There are 15 candidates, all crystals that contain magnesium. The goal is a volume per atom of 15.11 Å³, with a tolerance of 0.90 Å³. Calculations use PBE in VASP, one crystal at a time. Below, each candidate appears with its known mean atomic mass.

<table>
<tr><th>candidate</th><th>mean atomic mass (u)</th></tr>
<tr><td>MgH4Cl2O2 (C2/m)</td><td>14.6</td></tr>
<tr><td>Y2MgSe4 (spinel)</td><td>74.0</td></tr>
<tr><td>MgCd2HgTe4 (Cm)</td><td>120.0</td></tr>
<tr><td>Mg2Cd (Cmcm)</td><td>53.7</td></tr>
<tr><td>Mg2SiSnN4 (C2)</td><td>31.4</td></tr>
<tr><td>MgZnS2 (P-4m2)</td><td>38.5</td></tr>
<tr><td>Mg2CdHgTe3S (Pmm2)</td><td>97.1</td></tr>
<tr><td>Mg3As2 (P-3m1)</td><td>44.6</td></tr>
<tr><td>MgHg2Te2Se (P3m1)</td><td>126.6</td></tr>
<tr><td>MgCrF4 (Cmmm)</td><td>25.4</td></tr>
<tr><td>La2MgNi9 (R3m)</td><td>69.2</td></tr>
<tr><td>Mg2CdSe3 (P-3m1)</td><td>66.3</td></tr>
<tr><td>MgNi6Ge6 (P6/mmm)</td><td>62.5</td></tr>
<tr><td>MgSc2Si2 (P4mm)</td><td>34.1</td></tr>
<tr><td>SrMg2N2 (P-3m1)</td><td>32.8</td></tr>
</table>

Earlier results cover crystals that contain magnesium. In these, the volume per atom is mostly larger where the mean atomic mass is higher. The search uses this as a guide.

The search starts with MgH4Cl2O2. The result is 13.56 Å³.

That is too low. The next candidate has a higher mean atomic mass: MgCrF4, at 25.4 u. It gives 12.18 Å³.

The rule of thumb fails for MgCrF4. The result moved away from the target. The mean atomic mass is only a partial guide. Since the result is below the target, the next candidate has a higher mean atomic mass. The choice is MgZnS2 (38.5 u), which gives 21.61 Å³.

Fitting a straight line to the last two points gives a mean atomic mass of about 29.5 u. Mg2SiSnN4, at 31.4 u, is the nearest match left. It yields 12.46 Å³.

By a linear estimate, the target lies near a mean atomic mass of 33.5 u. The next candidate is MgSc2Si2 (34.1 u), the closest left. It gives 26.07 Å³.

The value lies above the target. A candidate with a lower mean atomic mass is needed. SrMg2N2, at 32.8 u, gives 14.68 Å³.

This is the crystal sought. The search ends.